I want to find which of the 11 films that contain zinc reaches an electron affinity of 3.239 eV, within 0.040 eV. To answer this I calculate one candidate at a time with PBEsol in Quantum ESPRESSO 7.5.

Earlier calculations give the band gap for each candidate, as follows.

| candidate | crystal structure | film | band gap (eV) |
|---|---|---|---|
| Mg2Zn2CdS5(11-20) | R3m | 5.9 Å | 2.555 |
| Mg5ZnO6(100) | C2/m | 12.7 Å | 3.201 |
| ZnSe2(110) | Pa-3 | 4.4 Å | 0.982 |
| Zn3SeS2(11-20) | R3m | 3.9 Å | 2.930 |
| LiZnN(110) | half-Heusler | 8.6 Å | 0.632 |
| La2ZnNiO6(11-20) | R-3 | 5.5 Å | 0.314 |
| MgZn2O3(11-20) | P3m1 | 9.7 Å | 1.621 |
| ZnBe3O4(110) | Amm2 | 6.4 Å | 2.516 |
| MgZnHgS3(11-20) | P3m1 | 6.0 Å | 1.941 |
| Zn5Se2S3(11-20) | R3m | 7.7 Å | 2.357 |
| MgZn2S3(100) | I-4m2 | 7.7 Å | 2.660 |

Earlier results for films that contain zinc show that those with a larger band gap mostly have a smaller electron affinity. This relation guides the choice among the candidates. For Mg2Zn2CdS5(11-20), the first candidate, I get 3.493 eV. The value lies above the target, which points to a larger band gap. The next candidate is Zn3SeS2(11-20), with 2.930 eV, and it yields 3.202 eV. That matches the target of 3.239 eV, and the search ends after two runs.